The aim is to find the pressure at which the density of BaTiO3 (cubic perovskite) reaches 6.284 g/cm³, within 0.010 g/cm³. This is determined by calculations with PET-MAD-S 1.6 in UPET. The set of admissible settings is restricted to 0, 2, 4 and 6 GPa.

Starting at 0 GPa, the value obtained is 6.079 g/cm³. At this stage the result is too low. It is known that pressure raises the density. The search therefore moves to 4 GPa, where the calculated value is 6.219 g/cm³.

The straight line through the two latest results crosses the target at about 5.9 GPa. Accordingly, the next run is made at 6 GPa, the closest available setting. It gives 6.285 g/cm³. The result matches the target within the tolerance, and the workflow stops after three runs.